The aim here is to find the pressure at which NaI (rock salt) attains a minimum direct gap of 3.87 eV, to within 0.01 eV. The answer comes from calculations with PBEsol, run in VASP 6.6.1. Calculations are available only at the following settings: 0, 0.5, 1, 1.5 and 2 GPa.

The first run, at 0 GPa, gives 3.60 eV. Since the first run already used an extreme setting and its result came out too low, there was no choice about the direction of the next step. That step was 1 GPa, with a result of 3.75 eV.

Drawing a straight line through the last two points places the target near 1.80 GPa. The run is made at 2 GPa, the nearest possible setting, and returns 3.87 eV. With this result inside the tolerance, the search is complete after three runs.